For LiF (rock salt), I'm looking for the share of F replaced by Cl that gives an electronic permittivity of 2.554 ± 0.040, using r2SCAN in the unnamed plane-wave code. The runs are limited to the following settings: 0, 25, 50, 75 and 100 %.

Run 1 at 50 % comes out at 2.439. Below target. To see which way to go, the next run is at 25 %, with 2.232. Drawing a straight line through the last two results puts the target near 64 %. I ran the nearest setting, 75 %, and got 2.636. Neither 50 % nor 75 % gets within the tolerance, although the target of 2.554 lies between their results and the two settings are neighbours. Closest result: 2.636, from 75 %. By linear interpolation the target corresponds to about 65 %.